We search for the biaxial strain in the (0001) plane that sets the mean nearest-neighbour distance of TiPtTe2Se2 (P3m1) to 2.626 Å within 0.001 Å. Each run uses PBE+D3(BJ) in VASP. Calculations are available only at -0.75, 0, +0.75 and +1.5 %.

The first run, at 0 %, gives 2.613 Å. The current result is too low. It is known that stretching a crystal usually moves its atoms apart. This points to +0.75 %, which yields 2.619 Å. Fitting a straight line to the last two points gives roughly +1.62 %. The nearest setting we can use is +1.5 %. It returns 2.626 Å. The target, 2.626 Å, is thus met within the tolerance. In total the search took three runs.